## Determination of the share of Pt replaced by Ni that gives TiPtGe (half-Heusler) a specified lattice parameter a

This memo describes a search for the share of Pt replaced by Ni at which TiPtGe (half-Heusler) has a lattice parameter a of 5.58 Å, with a tolerance of 0.02 Å. The calculations use PBEsol in the unnamed plane-wave code. Calculations are available only at the following settings: 0, 25, 50, 75 and 100 %.

At 0 %, the initial run gives 5.92 Å. The opening run was placed at the end of the range and returned a value above the target. This leaves candidate settings on one side only. The run at 25 % follows and yields 5.84 Å. The direction was correct but the step too short. Continuing to 50 % gives 5.77 Å. The previous step moved toward the target without reaching it. A run further on, at 75 %, yields 5.68 Å. As the last step was in the right direction but too small, the setting is advanced to 100 %. The result is 5.59 Å. This is within the tolerance of the target, and the search ends.